# HfSiO4 (I4_1/amd): the volume per atom as a function of the strain along [100] under uniaxial stress

For HfSiO4 (I4_1/amd), the volume per atom is to be brought to 11.052 Å³, within 0.010 Å³, by varying the strain along [100] under uniaxial stress. Calculations with PET-MAD-S 1.6 in UPET 0.3.1 supply the values. No setting other than 0, +1.2, +2.4 and +3.6 % is available for a run.

A first calculation at 0 % yields 10.785 Å³. So far the result is too low. It is known that stretching a crystal usually gives it more volume. The search therefore moves to +2.4 %, which gives 10.960 Å³. A straight line through the last two runs reaches the target at about +3.7 %. The nearest available setting is +3.6 %, which gives 11.050 Å³. With the target at 11.052 Å³, the result falls within the tolerance. The search therefore stops.

For reference, the runs are tabulated below in the sequence in which they were carried out.

```
strain (%)  volume per atom (Å³)
0                         10.785
2.4                       10.960
3.6                       11.050
```